We want the thickness of a film with (001) faces at which the band gap of YN (rock salt) reaches 1.412 eV, within 0.008 eV. HSE06@PBE calculations in GPAW 26.7.0 answer this. The geometries are those relaxed with r2SCAN, not with the method used for the values. We can run the calculation only at 7.3, 9.7, 12.1 and 14.6 Å.

We begin with 12.1 Å. This gives 1.356 eV.

We fall short of the target. A second run at 9.7 Å shows the direction. It gives 1.409 eV. That is close enough to 1.412 eV, and we stop here after two runs.